Search over biaxial strain in the (0001) plane for a target volume per atom of Na2PdC2 (P-3m1)

The aim is to find the biaxial strain in the (0001) plane at which Na2PdC2 (P-3m1) has a volume per atom of 17.72 Å³ to within 0.06 Å³. Each run is a WC calculation in SIESTA 5.4.2. The accessible settings are limited to -1.2, 0, +1.2 and +2.4 %.

We start at 0 % and obtain 18.12 Å³.

The current value is too high. It is known that stretching a crystal usually gives it more volume. Accordingly, -1.2 % comes next and yields 17.71 Å³.

With the result this close to 17.72 Å³, within the tolerance, no further runs are needed. The search took two runs.